At what pressure does the lattice parameter a of TiCoAs (half-Heusler) reach 5.572 Å, within 0.005 Å? Calculations with PBE in CP2K answer the question. Runs were possible at a fixed set of values, namely 0, 2.5, 5 and 10 GPa.

At 2.5 GPa, the first calculation yields 5.588 Å. The value stands too high at this point. Because pressure usually shortens the lattice parameters, the right move is clear. The search goes to 5 GPa. There it finds 5.562 Å. No setting hits the target. The results for 2.5 GPa and 5 GPa, two neighbouring settings, bracket 5.572 Å. Both miss by more than the tolerance. The nearest is 5 GPa, which gives 5.562 Å. Drawing a straight line between the two results puts the target at roughly 4.0 GPa.